**Matching a wanted longitudinal speed of sound among crystals that contain silicon**

There are 15 crystals that contain silicon to choose from. We want one with a longitudinal speed of sound of 6.716 km/s, give or take 0.200 km/s. Each candidate is calculated in turn with MACE-MPA-0 in MACE 0.3.16.

For each candidate, the volume per atom comes from earlier calculations. They are listed here.

| candidate | volume per atom (Å³) |
|---|---|
| CoRuSiGe (P2_1) | 12.83 |
| Si5Ge4C (R3m) | 19.56 |
| SiO2 (rutile) | 8.12 |
| Si4GeSn (P3m1) | 23.23 |
| ZrSi4Sn3S2O14 (Pm) | 13.29 |
| TiSi4C5 (R3m) | 11.12 |
| ZrHfSiGe (P4/mmm) | 19.69 |
| HfW3Si5 (Cm) | 14.80 |
| HfIr2MoSi2 (Pmn2_1) | 14.94 |
| ZrSiPb2O6 (Amm2) | 14.14 |
| HfWSiGe (Pmmm) | 16.42 |
| Al2SiGeO7 (Cm) | 10.78 |
| Mn3Si (Pm-3n) | 11.12 |
| La3Si2N3O4 (Immm) | 12.10 |
| NiIrSi2 (Pmm2) | 12.64 |

Earlier results give a useful hint, at least for crystals that contain silicon. The volumes per atom and longitudinal speeds of sound mostly move in opposite directions. So a candidate with a larger volume per atom likely has a lower longitudinal speed of sound. ZrSiPb2O6 comes first. It gives 4.148 km/s. To bring the value up, we need a smaller volume per atom. SiO2 has 8.12 Å³ and gives 11.598 km/s. Draw a straight line through the last two points. It reaches the target at a volume per atom of roughly 12.06 Å³. La3Si2N3O4, at 12.10 Å³, is the closest match left. It gives 6.712 km/s. This is the crystal the search was looking for.